The task is to find, among 9 crystals that contain nickel, one with a basal-plane product of resistivity and mean free path of 10.2 ×10⁻¹⁶ Ω m² to within 0.3 ×10⁻¹⁶ Ω m². I run PBEsol in Quantum ESPRESSO for one candidate after another.

The table gives the Fermi velocity of each candidate, taken from earlier calculations.

| candidate | mean Fermi velocity (×10⁵ m/s) |
|---|---|
| NiMo (WC type) | 4.438 |
| Ni2Si (I4/mmm) | 6.432 |
| BaZn2Ni (R3m) | 4.575 |
| BaNiCu2 (R3m) | 4.709 |
| Fe2NiPt (I4/mmm) | 4.460 |
| TiAl2Ni (P4/mmm) | 3.801 |
| NiAg2 (I4/mmm) | 4.607 |
| NiPt (R-3m) | 3.376 |
| AlNi (R-3m) | 6.381 |

For crystals that contain nickel, earlier results link a higher Fermi velocity to a larger basal-plane product of resistivity and mean free path in most cases. I pick candidates with this in mind.

My first run is for NiMo, and the result is 5.3 ×10⁻¹⁶ Ω m².

The result is below the target. Next is Ni2Si, with a higher Fermi velocity of 6.432 ×10⁵ m/s, which gives 12.7 ×10⁻¹⁶ Ω m².

Too high, so I move to a lower Fermi velocity and pick AlNi (6.381 ×10⁵ m/s). The result is 11.3 ×10⁻¹⁶ Ω m².

The result is above the target. Next is BaNiCu2, with a lower Fermi velocity of 4.709 ×10⁵ m/s, which gives 10.2 ×10⁻¹⁶ Ω m².

This is the crystal I was looking for, so the search ends here.